The aim is to find which of 11 crystals of three elements has a net spin moment per atom outside the frozen 4f shells of 0.5 μB to within 0.1 μB. Candidates are taken one at a time and calculated with PBE+U in VASP.

For each candidate, the volume per atom from earlier calculations is listed here.

| candidate | structure | volume per atom (Å³) |
|---|---|---|
| GdHoAl6 | P6_3/mmc | 19.51 |
| Sm2Gd3Si10 | P6/mmm | 19.79 |
| NdFeO3 | Pnma | 12.20 |
| Gd3Tb2Hg3 | P6_3/mcm | 29.04 |
| SmEuB12 | Fm-3m | 10.17 |
| Sm2Eu3Sn3 | P6_3/mcm | 33.97 |
| Nd3Eu2Ni2 | C2/c | 29.64 |
| Sm3FeO6 | Cmc2_1 | 14.63 |
| Sm2EuS4 | I-42d | 22.64 |
| NdEuB12 | Fm-3m | 10.23 |
| Gd4HoTl3 | I4/mcm | 29.96 |

Among crystals of three elements, a larger volume per atom mostly goes with a larger net spin moment per atom outside the frozen 4f shells, according to earlier results. This guided which candidate to try next.

The search begins with NdEuB12. Its net spin moment per atom outside the frozen 4f shells is 0.0 μB. The last result falls short, so we go to NdFeO3, where the volume per atom is larger (12.20 Å³). The calculation gives 0.0 μB. The result is below the target. We therefore pick Sm3FeO6, whose volume per atom is larger at 14.63 Å³, and obtain 0.5 μB. This crystal therefore meets the requirement, which completes the search after three runs.